**Crystals of space group I4/mmm screened for a target minimum optical phonon frequency**

The task is to find a crystal among 9 crystals of space group I4/mmm whose minimum optical phonon frequency is 124.66 cm⁻¹. A deviation of 7.00 cm⁻¹ is allowed. We calculate one candidate after another with revPBE in SIESTA.

The mean nearest-neighbour distance of each candidate was calculated earlier. The next table gives these values.

| candidate | mean nearest-neighbour distance (Å) |
|---|---|
| LaAl4 | 2.7685 |
| ScAu2 | 2.9059 |
| BaRu2Bi2 | 2.9294 |
| BaAl4 | 2.8800 |
| HfAu2 | 2.9282 |
| WSi2 | 2.6239 |
| TiH2 | 1.9265 |
| Al2Mo | 2.7053 |
| Hf2Au | 2.9927 |

The choice is guided by earlier results for crystals of space group I4/mmm. In those, the mean nearest-neighbour distance and the minimum optical phonon frequency mostly move in opposite directions. A larger mean nearest-neighbour distance therefore points to a lower minimum optical phonon frequency.

1. The first candidate is Al2Mo. Its minimum optical phonon frequency comes out as 239.06 cm⁻¹.
2. The result is above the target. The next candidate should have a larger mean nearest-neighbour distance. We take BaAl4, whose mean nearest-neighbour distance is 2.8800 Å. It gives 75.54 cm⁻¹.
3. By a straight line through the last two results, we need a mean nearest-neighbour distance of about 2.8275 Å. LaAl4 has 2.7685 Å, the nearest value left. Its result is 111.00 cm⁻¹.

The search ends here without a match. Based on the results so far and the rule that guided the search, the wanted crystal should have a mean nearest-neighbour distance between 2.7053 Å and 2.7685 Å. None of the untried candidates has a mean nearest-neighbour distance in that range. The closest result was that of LaAl4, with 111.00 cm⁻¹. The search took three runs in total.